I searched for the pressure that gives WMoO4 (Cm) a density of 8.680 g/cm³, accepting a deviation of 0.030 g/cm³. All runs used PBE+D3(BJ) with GPAW. No settings other than 0, 1.5, 3 and 4.5 GPa can be used for the runs.

At 0 GPa, the calculation gives 8.330 g/cm³. At this point the result is too low. It is known that pressure raises the density, so the search moves to 1.5 GPa. This gives 8.536 g/cm³. Linearly, the target would be reached at about 2.5 GPa. The nearest setting available is 3 GPa, and it yields 8.700 g/cm³. This meets the target within the tolerance. The search is complete after three runs.